Aim: find the pressure at which Ni5AuSn6 (R-3) has a lattice parameter a of 6.8176 Å, within 0.0100 Å. Calculations with r2SCAN in the unnamed code. The calculations can be done at 0, 4, 8 and 12 GPa and at no other settings.

Run 1, at 0 GPa, gives 6.9648 Å. With the value too high, 4 GPa is taken next, since pressure usually shortens the lattice parameters. Obtained: 6.8877 Å. Straight-line estimate: 7.6 GPa. Next run at the nearest available setting, 8 GPa. Result 6.8215 Å. That meets the target 6.8176 Å within tolerance. Search stopped after three runs.